## Finding the strain along [001] under uniaxial stress at which KF (rock salt) reaches a given band gap

Using revPBE+D3(BJ) in SIESTA, we search for the strain along [001] under uniaxial stress at which the band gap of KF (rock salt) lies within 0.01 eV of 6.44 eV. In this exercise the calculations can be carried out only at the settings -2, -1, 0, +1 and +2 %, so the answer must be chosen from among these values.

We begin at 0 % and obtain 6.40 eV. This is too low, and a single run does not tell us which way to go, so we make a second run at −1 %. It gives 6.42 eV. From a linear estimate through the last two runs, the target should lie near −2.0 %. The closest setting on offer is −2 %, which gives 6.44 eV. That is close enough to 6.44 eV to meet the tolerance, and the search is therefore finished.

The table below lists all the runs described above, in the order in which they were made.

| strain (%) | band gap (eV) |
|---|---|
| 0 | 6.40 |
| −1 | 6.42 |
| −2 | 6.44 |